The problem is to find which of 12 films with (001) faces has an electron affinity of 2.941 eV, within 0.100 eV. The electron affinity is calculated with PBE in Quantum ESPRESSO 7.5, for one candidate at a time. Earlier work has established the band gap of all candidates. The values are as follows.

| candidate | crystal structure | film | band gap (eV) |
|---|---|---|---|
| ZrGeO4(001) | I4_1/a | 10.7 Å | 3.7 |
| ZnSn2O5(001) | Cmcm | 10.4 Å | 0.7 |
| CaSe(001) | rock salt | 11.9 Å | 2.2 |
| K2SnTe3(001) | Cmce | 13.3 Å | 1.2 |
| HfGeO4(001) | I4_1/a | 7.9 Å | 3.4 |
| ZrO2(001) | I4_1/amd | 13.5 Å | 3.1 |
| BiS2(001) | C2/m | 13.2 Å | 1.2 |
| CsBSe3(001) | P2_1/c | 6.1 Å | 1.5 |
| CO2(001) | P4_12_12 | 12.7 Å | 5.6 |
| KBr(001) | rock salt | 6.7 Å | 4.4 |
| VMnO4(001) | P2_1/c | 4.9 Å | 0.9 |
| ZnSnO3(001) | C2/m | 18.0 Å | 1.2 |

The choice is guided by a tendency seen in earlier results for films with (001) faces: a larger band gap mostly goes with a smaller electron affinity.

Starting with K2SnTe3(001), we obtain 4.050 eV. Since the value is too high, the next candidate should have a larger band gap. We choose CaSe(001) (2.2 eV), which gives 2.596 eV. From a linear estimate based on the last two results, the target should lie at a band gap of about 2.0 eV. The nearest candidate left is CsBSe3(001) (1.5 eV), which gives 2.974 eV. This crystal is therefore the one sought, and the search ends here.